Among 11 crystals that contain copper, the task is to identify a crystal whose formation energy equals −0.22 eV/atom within 0.02 eV/atom. Each candidate in turn is calculated with PBEsol in GPAW 26.7.0.

For each candidate, the mean nearest-neighbour distance is already known from earlier calculations. These values are listed below.

| candidate | mean nearest-neighbour distance (Å) |
|---|---|
| Zn4Cu2AuRh (Pmmm) | 2.5908 |
| TaNb2Al7Cu (Cm) | 2.6696 |
| Cu3Ru (Cmmm) | 2.4706 |
| CuRh (R-3m) | 2.6041 |
| VCuSeS (Pmm2) | 2.2916 |
| Cu2ZnSnS4 (I-4) | 2.3062 |
| AlCuAg2 (P4/mmm) | 2.7329 |
| Ta2CuAgS6 (Cmmm) | 2.4404 |
| CuS (P6_3/mmc) | 2.1827 |
| Al4CuRh (P4/mmm) | 2.5239 |
| CuAg3 (I4/mmm) | 2.7939 |

Among crystals that contain copper, earlier results show that those with a larger mean nearest-neighbour distance mostly also have a higher formation energy. This trend guided the choice of candidates. The search begins with CuAg3, for which the calculation gives 0.07 eV/atom. As this is above the target, the next candidate is Al4CuRh, whose mean nearest-neighbour distance of 2.5239 Å is smaller. Its calculation yields −0.34 eV/atom. The last two results define a straight line that reaches the target at a mean nearest-neighbour distance of about 2.6029 Å. Of the candidates not yet calculated, CuRh (2.6041 Å) is closest, and its result is 0.08 eV/atom. A linear estimate from the two most recent results places the target near a mean nearest-neighbour distance of 2.5468 Å. Among the crystals left, Zn4Cu2AuRh, with 2.5908 Å, is closest and yields −0.22 eV/atom. This value meets the target within the tolerance, so this crystal is the one being looked for.